This page records a search among 13 crystals of three elements for a maximum zone-centre phonon frequency without LO shift of 312.65 cm⁻¹, with a tolerance of 20.00 cm⁻¹. Each candidate is calculated in turn with LDA in VASP 6.6.1.

The following table lists the candidates together with their mean atomic mass, known beforehand.

| candidate | structure | mean atomic mass (u) |
|---|---|---|
| InAgSe2 | P-4m2 | 95.2 |
| InAuO | P4/mmm | 109.3 |
| AlGa2As3 | P3m1 | 65.2 |
| Zn2PdRu | Pmm2 | 84.6 |
| MgZn2O3 | Imm2 | 33.8 |
| PbClF | half-Heusler | 87.2 |
| TiTaRu2 | Heusler | 107.7 |
| B6Sb5P | P3m1 | 58.7 |
| CaZrO3 | P3m1 | 35.9 |
| Ga3AsP2 | P3m1 | 57.7 |
| YAg3C | Pm-3m | 84.9 |
| NiPtSi | half-Heusler | 94.0 |
| Co2CuSn | Heusler | 75.0 |

Among crystals of three elements, a higher mean atomic mass has mostly gone with a lower maximum zone-centre phonon frequency without LO shift in earlier results. We use this to choose the next candidate.

Starting with B6Sb5P, the result is 748.20 cm⁻¹. Too high, then, so we look for a higher mean atomic mass and pick InAuO (109.3 u). The result is 311.04 cm⁻¹. That makes this the crystal we were after, and the search is complete.